We have 10 crystals of space group Pnma, and we want to find one with a mean nearest-neighbour distance of 2.3659 Å, within 0.0300 Å. The mean nearest-neighbour distance is calculated with PET-OMat-S+D3(BJ) in UPET, one candidate at a time. The table below lists the mean atomic mass of each candidate, which is already known:

| candidate | mean atomic mass (u) |
|---|---|
| H4CSN2 | 10 |
| Sb2Se3 | 96 |
| CuSbS2 | 62 |
| BiSBr | 107 |
| Rb3LiGe4 | 69 |
| SbSeI | 109 |
| La2TiO5 | 51 |
| CaZrS3 | 45 |
| TaAgS3 | 77 |
| SbAsSe3 | 87 |

Among crystals of space group Pnma, a higher mean atomic mass mostly goes together with a larger mean nearest-neighbour distance, as earlier results show. This gives us a useful hint for choosing the next candidate. We start with SbAsSe3, whose mean nearest-neighbour distance comes out as 2.5643 Å. The result is above the target. Moving to a lower mean atomic mass leads to TaAgS3, whose mean atomic mass is 77 u. The calculation gives 2.3766 Å. This lies close enough to 2.3659 Å, so the search ends with this crystal after two runs.